**Searching crystals that contain sulfur for a wanted value of longitudinal speed of sound**

Out of 12 crystals that contain sulfur, the aim was to find one with a longitudinal speed of sound of 5.654 km/s, allowing 0.100 km/s. Candidates were calculated one after another with r2SCAN in VASP.

The known mean atomic mass of each candidate is given below.

```
candidate	structure	mean atomic mass (u)
Sn3TeSeS	P3m1	99.13
MgHg3Se2S2	R3m	106.02
Cd4TeSeS2	Amm2	90.04
CdS	rock salt	72.23
GeS	rock salt	52.34
PdS	P4_2/mmc	69.24
BeSO4	I-4	17.51
Ga2SiS	I-42d	49.90
MnS	R-3m	43.50
Sr3SiS	Imma	64.60
Al3CuAs2S2	P-4m2	44.81
HfS2	Fd-3m	80.87
```

The choice was guided by earlier results for crystals that contain sulfur: among them, a higher mean atomic mass mostly came with a lower longitudinal speed of sound.

For the first candidate, BeSO4, the calculation gave 5.817 km/s.

Being too high, the result led to the choice of MnS, a crystal with a higher mean atomic mass of 43.50 u, which yielded 5.891 km/s.

The rule of thumb failed for MnS, whose result moved away from the target. Since mean atomic mass evidently did not settle the matter alone, we carried on. Since the last result was too high, a candidate with a higher mean atomic mass was taken. For GeS (52.34 u), 5.583 km/s was obtained.

The result was within the tolerance of the target, which identified this crystal as the one sought.